Choosing the biaxial strain in the (001) plane for a target minimum direct gap in Cu2O (Pn-3m)

We want to know at what biaxial strain in the (001) plane the minimum direct gap of Cu2O (Pn-3m) comes to 0.31 eV, give or take 0.01 eV. To find out, we run PBE in Quantum ESPRESSO. The settings we are able to run are 0, +1.5, +3 and +4.5 %, and no others.

Starting at 0 %, we obtain 0.51 eV. The first run used the setting at one end of the range, and its result was already too high. That leaves only the settings on one side, so the next run uses +3 %, which gives 0.37 eV.

Fitting a straight line to the last two points gives about +4.3 %. The closest setting we can use is +4.5 %, with a result of 0.31 eV. The result lies within the tolerance, which completes the search.

Below is the full list of runs, kept in the order in which they were made.

```
strain (%),minimum direct gap (eV)
0,0.51
3,0.37
4.5,0.31
```